Calculations with PET-OMAD-S in UPET are used to determine the strain along the line at right angles to a shortest lattice vector under uniaxial stress at which the maximum zone-centre phonon frequency without LO shift of GaS (single layer) equals 356 cm⁻¹, within a tolerance of 1 cm⁻¹. Only the settings 0, +1.5, +3 and +6 % can be used in the calculations.

The run at +6 % serves as a starting point and gives 342 cm⁻¹.

An extreme setting was tried first. Its result falls short of the target, which leaves settings on one side only. Next: +1.5 %, with 352 cm⁻¹.

A linear estimate from the last two runs places the target near -0.3 %. We therefore run at 0 %, the closest setting available, and obtain 356 cm⁻¹.

Since this is within the tolerance, the search is complete.